Using PBE in Quantum ESPRESSO, we calculate the band gap of 13 crystals of space group Cm that contain nitrogen one at a time until one lies within 0.10 eV of 0.81 eV. Before the calculations, each structure was relaxed using PBEsol.

The mean atomic mass needs no new calculation. Its values for all candidates are:

| candidate | mean atomic mass (u) |
|---|---|
| ScGaIn2N4 | 50.0 |
| AlGa2In3N6 | 49.6 |
| Zr2Hf2NbN5 | 70.2 |
| KNO2 | 21.3 |
| Y2Sc3AlN6 | 35.3 |
| Al2GaIn3N6 | 46.0 |
| Sc4AlIn3N8 | 41.5 |
| CrMoN2 | 44.0 |
| Al2InN3 | 35.1 |
| La3Al3N2O6 | 44.4 |
| In2PN | 68.7 |
| ScGa2In3N6 | 51.1 |
| Al2Ga5As6N | 61.9 |

Earlier results for crystals of space group Cm that contain nitrogen suggest a rule. Those with a higher mean atomic mass mostly show a smaller band gap, and this steers the choice.

The first candidate is ScGaIn2N4. Its band gap comes out as 1.06 eV.

The result exceeds the target. We pick a crystal with a higher mean atomic mass, ScGa2In3N6 at 51.1 u, and obtain 0.83 eV.

The result matches the target of 0.81 eV, so this is the crystal sought. The search ends after two runs.